Here the goal is a band gap of 1.550 eV, to within 0.070 eV, among 10 films that contain zinc. I did the calculations one by one with PBEsol in VASP. Here is the mean nearest-neighbour distance for each candidate, taken from earlier calculations:

| candidate | crystal structure | film | mean nearest-neighbour distance (Å) |
|---|---|---|---|
| ZnO(001) | rock salt | 4.3 Å | 2.113 |
| Zn4CdSe5(100) | I-4m2 | 8.1 Å | 2.421 |
| Mg3ZnSe4(11-20) | R-3m | 9.6 Å | 2.534 |
| MgZnCdO3(11-20) | P3m1 | 10.0 Å | 1.966 |
| La2Zn2SbAsO2(100) | – | 8 Å, As at the surface | 2.390 |
| ZnSnO3(001) | C2/m | 7.5 Å | 1.953 |
| Zn2Al3(010) | Immm | 7.1 Å | 2.746 |
| ZnAu3(111) | Cu3Au type | 4.6 Å | 2.793 |
| Ti2Zn(001) | I4/mmm | 5.4 Å | 2.687 |
| HgZnTe2(11-20) | R3m | 8.9 Å | 2.645 |

For films that contain zinc, earlier results show that those with a larger mean nearest-neighbour distance mostly have a smaller band gap, so I used that to guide the choice.

First I calculated ZnAu3(111) and got 0.000 eV. That is too low. The next candidate has a smaller mean nearest-neighbour distance. It is ZnO(001), at 2.113 Å, and it gives 0.791 eV. The value is too low, so ZnSnO3(001) is tried next for its smaller mean nearest-neighbour distance of 1.953 Å. It gives 1.777 eV. The straight line through the last two points hits the target around a mean nearest-neighbour distance of 1.990 Å. MgZnCdO3(11-20) is closest among the rest, with 1.966 Å, and gives 1.121 eV. So the search ends without a result this time. Given what I've computed and the rule I followed, a mean nearest-neighbour distance between 1.953 Å and 1.966 Å is what I'd need, but there's no untried candidate left in that range. The value that came closest was that of ZnSnO3(001), 1.777 eV, and that was after four runs.